Screening crystals that contain lead for a target degree of spin polarisation near the Fermi level

Which of 9 crystals that contain lead has a degree of spin polarisation near the Fermi level of 86.0 %, within 3.0 %? Candidates are calculated one at a time with r2SCAN in GPAW.

The volume per atom of every candidate is known from earlier calculations and is listed below.

```
candidate                  volume per atom (Å³)
Sr2RuPbO6 (I4/m)                          13.72
CoCu2PbSe4 (I-42m)                        23.40
MnCo2Pb (Heusler)                         14.04
CrPbO3 (cubic perovskite)                 11.43
CaRu2PbO6 (I-42m)                         11.89
ZrRuPb2O6 (P4/mmm)                        13.37
Mn3Pb (Cu3Au type)                        18.19
Fe2CoPb (F-43m)                           14.25
TaRuPb2O6 (P4/mmm)                        12.91
```

For crystals that contain lead, the degree of spin polarisation near the Fermi level is mostly lower where the volume per atom is larger, according to earlier results. The next candidate is chosen on this basis. The first candidate is TaRuPb2O6, with a degree of spin polarisation near the Fermi level of 95.7 %. The result lies above the target, so the search moves to a larger volume per atom. Fe2CoPb, at 14.25 Å³, gives 60.3 %. The linear estimate from the last two results is a volume per atom of about 13.28 Å³. The closest candidate left is ZrRuPb2O6, at 13.37 Å³, which gives 87.7 %. With this crystal the target 86.0 % is met, and the search ends after three runs.